This experiment searches 9 crystals that contain tantalum for a degree of spin polarisation near the Fermi level of 23 %, allowing 2 % either way. Each candidate is calculated separately with PBE, using GPAW 26.7.0. Lattice and atomic positions were taken from an earlier relaxation carried out with PBEsol. The table gives the known mean atomic mass of all candidates.

| candidate | structure | mean atomic mass (u) |
|---|---|---|
| TaMnSi2Pb2 | C2/m | 118 |
| TaCrC2 | R-3m | 64 |
| TaCo4W | F-43m | 100 |
| TaCrS4 | Cmmm | 60 |
| TaRuPb2O6 | P4/mmm | 79 |
| TaCo | CsCl type | 120 |
| TaCrSe4 | Cmmm | 91 |
| TaVSe5 | I4mm | 90 |
| TaRuSn2O6 | Fm-3m | 62 |

Among crystals that contain tantalum, a higher mean atomic mass has mostly gone together with a lower degree of spin polarisation near the Fermi level in earlier results. The search uses this as a guide.

The first run is for TaCrSe4 and gives 47 %. Because the last result exceeds the target, TaCo is taken next for its higher mean atomic mass of 120 u. Its result is 7 %. The result lies below the target, which points to a lower mean atomic mass. The next candidate is TaCo4W, with 100 u, and it gives 8 %. The search is concluded at this step. Given the rule that guided it and the values obtained, the mean atomic mass sought lies between 91 u and 100 u. Among the candidates that have not been tried, there is none in this range. For comparison, the closest result was that of TaCo4W, at 8 %, after three runs in total.